Among 13 crystals that contain ruthenium, one with a mean nearest-neighbour distance within 0.0200 Å of 2.5410 Å is sought. Calculations are performed with LDA in SIESTA for a single candidate at a time. Known values of the mean atomic mass are listed for each candidate in the table below.

```
candidate          structure  mean atomic mass (u)
Sr2ZrRuO6             P4/mbm                 46.35
AlGaRu2              Heusler                 74.71
Ni2RuSi6               P-3m1                 43.00
TaCoIrRu                Pmmm                133.29
BaRuO3      cubic perovskite                 57.28
RuSi2               fluorite                 52.41
NbAlRu2              Heusler                 80.51
NbRuO4                  Cmmm                 43.00
RuP2                    Pnnm                 54.34
Ba3CaRu2S9             P-3m1                 62.85
Ru2MoSi6              I4/mmm                 51.84
RhRu2              CdI2 type                101.68
Sr2HfRuO6             P4/mcc                 55.08
```

The choice of candidates is guided by earlier results for crystals that contain ruthenium, in which a higher mean atomic mass mostly accompanies a larger mean nearest-neighbour distance.

BaRuO3 is calculated first. Its mean nearest-neighbour distance is 2.1388 Å.

The value is below the target. A higher mean atomic mass is therefore sought, and RhRu2 (101.68 u) is calculated next, giving 2.6190 Å.

The value is above the target. A lower mean atomic mass is therefore sought, and NbAlRu2 (80.51 u) is calculated next, giving 2.6408 Å.

For NbAlRu2 the result departs from the target rather than approaching it. The mean atomic mass therefore cannot be the sole guide, and further candidates are examined. Since the result is too high, the search moves to a lower mean atomic mass. The candidate AlGaRu2, whose mean atomic mass is 74.71 u, gives 2.5702 Å.

Drawing a straight line through the two most recent results, one expects the target at a mean atomic mass of roughly 72.31 u. Among those left, Ba3CaRu2S9 (62.85 u) is nearest, and its result is 2.5340 Å.

This crystal therefore meets the target of 2.5410 Å, and the search concludes after five runs.